### Searching crystals that contain gold for a given maximum zone-centre phonon frequency without LO shift

Which of these 8 crystals that contain gold has a maximum zone-centre phonon frequency without LO shift of 83.32 cm⁻¹, within 4.00 cm⁻¹? We find out by calculating one candidate after another with PET-OMat-S in UPET 0.3.1. Known mean nearest-neighbour distances of the candidates, from earlier calculations:

\begin{tabular}{lrr}
\hline
candidate & structure & mean nearest-neighbour distance (Å) \\
\hline
In4AuSb5 & Cm & 2.80 \\
Cu6Au & R-3m & 2.55 \\
Ni3Au2Sn2 & Cm & 2.55 \\
NbAu7 & Im-3m & 2.87 \\
InCuAu2Sn2 & Immm & 2.82 \\
In2AuBi & F-43m & 3.24 \\
Zr3Ag3Au2 & Pmm2 & 2.91 \\
TiCu2Au & P4/mmm & 2.66 \\
\hline
\end{tabular}

In earlier results for crystals that contain gold, mean nearest-neighbour distance and maximum zone-centre phonon frequency without LO shift mostly move in opposite directions: a larger mean nearest-neighbour distance, a lower maximum zone-centre phonon frequency without LO shift. That tells us where to look.

1. The first run, for NbAu7, gives 152.14 cm⁻¹.
2. Above target. Next is In2AuBi, with a larger mean nearest-neighbour distance of 3.24 Å. Result: 83.58 cm⁻¹.

That settles it. This crystal is the one looked for.